## How to tune the transverse strain of ZnGeO3 (R3c) through the strain along [11-20] under uniaxial stress

At which strain along [11-20] under uniaxial stress does the transverse strain of ZnGeO3 (R3c) reach 0.60 %? We allow a tolerance of 0.06 % and find the answer with PBEsol calculations in the unnamed code. The settings available to us are limited to -2, -1, +1 and +2 %, so the search has to stay within these values.

Our first calculation is at +1 %, and the result is -0.29 %. The value so far is too low. We know that a crystal that is stretched in one direction usually shrinks across it, so the next setting should lie on the side this points to. We try -2 %, which gives 0.64 %. This is close enough to the target of 0.60 %, so the search ends after two runs.